The question addressed here is which pressure gives GeBi2Te2Se2 (R-3m) a volume per atom of 26.292 Å³, to within 0.100 Å³. Runs are carried out with PBEsol in VASP 6.6.1. It should be borne in mind that the workflow permits runs at 0, 2, 4 and 6 GPa alone.

Run one is made at 4 GPa and gives 25.531 Å³.

It is known that pressure lowers the volume per atom. With the present value too low, the search therefore moves to 2 GPa, which returns 26.356 Å³. That lies within tolerance of the target of 26.292 Å³, and the search stops after two runs.